# Screening crystals that contain selenium by minimum direct gap

This search covers 15 crystals that contain selenium. The target is a minimum direct gap of 2.5 eV, within 0.1 eV. We run HSE06@PBE in GPAW 26.7.0 for one candidate at a time. We did not relax the structures with the same method. The relaxation was done before, with PBEsol.

The mean atomic mass of each candidate is already known. It is listed below.

| candidate | structure | mean atomic mass (u) |
|---|---|---|
| Pb2SeSO6 | Pm | 62.1 |
| LaYAl2Se6 | R32 | 75.6 |
| Hf2Se3S | C2 | 104.3 |
| YTlSe2 | R-3m | 112.8 |
| Cd2HgSe2S | Imm2 | 102.6 |
| Cd4SeS3 | P-43m | 78.1 |
| Mg2TeSe | P-4m2 | 63.8 |
| Zn5CdSe3S3 | Cm | 64.4 |
| CaLi4Se2I2 | P4/mmm | 53.3 |
| MgSe | NiAs type | 51.6 |
| KNaSe | Pnma | 47.0 |
| Mg2HgTe2Se | P3m1 | 97.2 |
| LiHSe | Pmc2_1 | 29.0 |
| In2CdSe4 | Aem2 | 94.0 |
| MgZnCd2Se4 | Amm2 | 78.8 |

This rule holds for crystals that contain selenium in earlier results: if the mean atomic mass is higher, the minimum direct gap is mostly smaller. It guides the search.

First we calculate CaLi4Se2I2. Its minimum direct gap is 3.6 eV.

The result is too high, so we go to a higher mean atomic mass. The next candidate is MgZnCd2Se4 (mean atomic mass 78.8 u). We get 2.0 eV.

The linear estimate for the mean atomic mass is about 70.8 u. No crystal left matches it exactly. LaYAl2Se6 comes closest with 75.6 u and gives 1.5 eV.

With LaYAl2Se6, we are further from the target than before. The rule of thumb is not exact, and the mean atomic mass is not the whole story. We continue. Because the result is too low, we choose Pb2SeSO6 next, whose mean atomic mass of 62.1 u is lower. Its value is 4.1 eV.

A straight line through the last two results reaches the target at a mean atomic mass of about 70.4 u. The nearest remaining candidate is Zn5CdSe3S3, with 64.4 u. We get 2.5 eV.

This value is close enough to 2.5 eV. We have found our crystal.